# Crystals that contain rubidium: a search on mean nearest-neighbour distance

This page tracks a search among 11 crystals that contain rubidium. The goal is a mean nearest-neighbour distance of 2.417 Å, give or take 0.060 Å. Candidates are calculated one by one with r2SCAN+rVV10 in VASP 6.6.1. For all candidates, the mean atomic mass is known in advance:

| candidate | structure | mean atomic mass (u) |
|---|---|---|
| RbKW2O6 | Fm-3m | 58.8 |
| Rb2Al2Sb2O7 | P-3m1 | 44.6 |
| Rb2CaH2Cl2 | P4/mmm | 40.6 |
| Rb2Te | antifluorite | 99.5 |
| RbBi2 | cubic Laves | 167.8 |
| RbOs2C6 | Fd-3m | 59.8 |
| Rb2PtH4 | I4/mmm | 52.9 |
| RbAu | CsCl type | 141.2 |
| RbNbO3 | cubic perovskite | 45.3 |
| RbCdCl3 | cubic perovskite | 60.8 |
| RbOs2S6 | Fd-3m | 73.1 |

In earlier results for crystals that contain rubidium, candidates whose mean atomic mass is higher mostly have a mean nearest-neighbour distance that is larger. We rely on this when choosing. The search begins with Rb2Al2Sb2O7, which gives 1.975 Å. Below target. The next choice is RbOs2S6, with a higher mean atomic mass of 73.1 u. Its result is 2.458 Å. The result is close enough to the target. So this crystal is the one we wanted.